This section looks for a formation energy of -0.61 eV/atom, within 0.09 eV/atom, among 16 crystals that contain niobium. We compute the formation energy of each candidate separately, with PBE in VASP.

Earlier calculations provide the mean nearest-neighbour distance for each candidate, as listed in the table.

```
candidate    structure  mean nearest-neighbour distance (Å)
NbInO4            Cmmm                                 2.02
Ti4NbN5           I4/m                                 2.12
ScNbN2O           Cmmm                                 1.96
TiNb3N4          P-6m2                                 2.21
TaNbSb2           Imm2                                 2.80
Ca2NbBiO6         I4/m                                 2.12
Ta3NbAs4O20         Pm                                 1.76
Na2TaNbAs4        C2/m                                 2.72
Hf2TiNbO8        I-4m2                                 2.15
HfNb3Si3Ge          Pm                                 2.55
TaNbVC3           Imm2                                 2.17
NbAl              R-3m                                 2.89
NbW3Si8           C2/m                                 2.63
Ta3Nb3P2N4          P1                                 2.28
Nb3Mo3CN5         P3m1                                 2.14
TaNbP2              C2                                 2.54
```

Among crystals that contain niobium, earlier results link a larger mean nearest-neighbour distance to a higher formation energy in most cases. This guides the search. We start with Ti4NbN5. The calculated formation energy is -1.60 eV/atom. This is too low. So a crystal with a larger mean nearest-neighbour distance is next: TaNbP2, with a mean nearest-neighbour distance of 2.54 Å. It gives -1.00 eV/atom. A linear estimate from the last two results points to a mean nearest-neighbour distance near 2.81 Å. The closest remaining candidate is TaNbSb2 (2.80 Å). Its result is -0.05 eV/atom. By a straight line through the last two results, the target needs a mean nearest-neighbour distance of about 2.65 Å. We pick NbW3Si8, whose mean nearest-neighbour distance of 2.63 Å is closest. It gives -0.37 eV/atom. The last two results suggest, on a straight line, a mean nearest-neighbour distance of about 2.50 Å. So HfNb3Si3Ge comes next, with 2.55 Å. It gives -0.55 eV/atom. This is the crystal that was looked for. The search took five runs.